## Matching a wanted Debye temperature within crystals that contain zinc

This search looks among 12 crystals that contain zinc for one whose Debye temperature equals 306 K, within 10 K. Candidates are calculated one after the other with PBEsol in VASP 6.6.1. Earlier calculations provide the volume per atom for every candidate, as shown in the following table.

| candidate | structure | volume per atom (Å³) |
|---|---|---|
| MgZnCd2O4 | P-4m2 | 13.915 |
| ZnCdTe2 | R3m | 31.009 |
| Mg3Zn3Te5Se | P31m | 29.472 |
| ZrZn2In | P4/mmm | 17.696 |
| LiZnF3 | Pnma | 10.278 |
| ZnSiN2 | R3m | 10.459 |
| RbZnF3 | cubic perovskite | 13.893 |
| Zn4SiGeO8 | I-4 | 11.726 |
| CsZn4Sb2As | P4/mmm | 25.528 |
| ZnBeTeSe | R3m | 22.405 |
| Ca3ZnS4 | Pm-3m | 21.009 |
| ZnIn2S4 | I-4 | 23.396 |

Among crystals that contain zinc, a larger volume per atom has mostly gone with a lower Debye temperature in earlier results. This trend guides the choice of candidates.

1. The first crystal to be calculated is ZnCdTe2, and the result is 186 K.
2. To bring the value up, the next candidate should have a smaller volume per atom. The choice is CsZn4Sb2As, at 25.528 Å³, which gives 171 K.
3. Contrary to the rule of thumb, CsZn4Sb2As lies further from the target than the previous candidate. This shows that the volume per atom is not the only factor, and the search goes on. To bring the value up, the next candidate should have a smaller volume per atom. The choice is ZrZn2In, at 17.696 Å³, which gives 363 K.
4. By a straight line through the two latest results, the target lies near a volume per atom of 20.021 Å³. So next is Ca3ZnS4, at 21.009 Å³: 430 K.
5. The calculation for Ca3ZnS4 did not follow the rule of thumb and moved away from the target. This means the volume per atom does not account for everything, and further candidates are tried. Since the value is too high, a candidate with a larger volume per atom is chosen next. This is ZnIn2S4, whose volume per atom is 23.396 Å³, and its result is 250 K.
6. The last two results, joined by a straight line, meet the target at a volume per atom of about 22.653 Å³. Of the remaining crystals, ZnBeTeSe (22.405 Å³) is closest. It gives 300 K.

This crystal is the one that was looked for, so the search ends here.